Search over biaxial strain in the (001) plane for the minimum direct gap of KLaTi2O6 (Amm2)

KLaTi2O6 (Amm2), minimum direct gap. Want 2.16 eV, within 0.03 eV. Will scan biaxial strain in the (001) plane. PBE calculations in VASP. The available settings are -1.5, -0.75, 0, +0.75 and +1.5 %. Nothing in between can be run.

First run at 0 %: 2.49 eV. Too high. Probe at +1.5 % to find the direction. It gives 2.72 eV. By a straight line through the last two points, the target lies at about -2.15 %. The run at -1.5 %, the closest setting available, gives 2.17 eV. This is within the tolerance of the target. The search ends.